Matching a desired elastic constant C12 within crystals that contain strontium

A crystal with an elastic constant C12 of 35.31 GPa, within 4.00 GPa, is sought among 14 crystals that contain strontium. One candidate at a time is calculated with SevenNet-0 in SevenNet. The formation energy of each candidate is known from earlier calculations. The values are listed below.

| candidate | structure | formation energy (eV/atom) |
|---|---|---|
| BaSrNb2O6 | Fm-3m | −2.7961 |
| Sr4BiSb | I4mm | −0.8384 |
| SrSn3Te4 | Pm-3m | −0.6548 |
| KSrTiBiO6 | F-43m | −2.1114 |
| BaSrHfTiO6 | P4/nmm | −3.2656 |
| Sr2TiNbS6 | P4/mmm | −1.3852 |
| SrCa6Si | P4/mmm | −0.0448 |
| SrScCu10 | P6/mmm | −0.0944 |
| Sr2Ti2P2OF2 | I4/mmm | −2.4152 |
| SrCaTi2O6 | P4/mmm | −3.1545 |
| Sr2ZrTiS6 | P-3m1 | −1.5953 |
| Sr2HfTaO6 | P4/mmm | −3.1292 |
| Sr3EuSi8 | R32 | −0.3945 |
| Sr4As2O | I4/mmm | −1.6258 |

The choice of candidates is guided by earlier results for crystals that contain strontium. In these, the elastic constant C12 is mostly lower when the formation energy is higher.

The first candidate is Sr2HfTaO6, with an elastic constant C12 of 83.94 GPa.

This result is too high, so the next candidate should have a higher formation energy. It is Sr2TiNbS6, with a formation energy of −1.3852 eV/atom, and gives 34.47 GPa.

This crystal meets the target within the tolerance. The search is complete.